Finding the biaxial strain in the (0001) plane at which SiC (wurtzite) reaches a chosen mean nearest-neighbour distance

For SiC (wurtzite), we look for the biaxial strain in the (0001) plane that brings the mean nearest-neighbour distance to 1.859 Å, allowing a tolerance of 0.002 Å. Each run is a calculation with r2SCAN in GPAW. The calculations are limited to a fixed set of settings, namely -2, -1, 0, +1 and +2 %, and no values in between are available.

The first calculation is done at +1 %. It gives 1.901 Å. The value so far is too high. Since stretching a crystal usually moves its atoms apart, the next setting should lie on the side this indicates, and so we take 0 %, which gives 1.886 Å. From a linear estimate based on the last two runs, the target should lie near -1.8 %. The run at -2 %, as close as the settings allow, gives 1.858 Å. This is within the tolerance, and the search is complete after three runs.

For reference, all of these runs are collected here in the order they were carried out.

| strain (%) | mean nearest-neighbour distance (Å) |
|---|---|
| 1 | 1.901 |
| 0 | 1.886 |
| -2 | 1.858 |